The question is at which strain along [001] under uniaxial stress the transverse strain of GaIn2Sb2P (I-4m2) reaches 0.40 %, within 0.07 %. I answered it with PBEsol calculations in the unnamed code. My runs are limited to -2, -1, +1 and +2 %, with nothing in between.

I started at -2 % and got 0.70 %.

At this point the value is too high. Since a crystal that is stretched in one direction usually shrinks across it, I moved to -1 %, which gave 0.35 %.

Since this is within the tolerance, I ended the search here.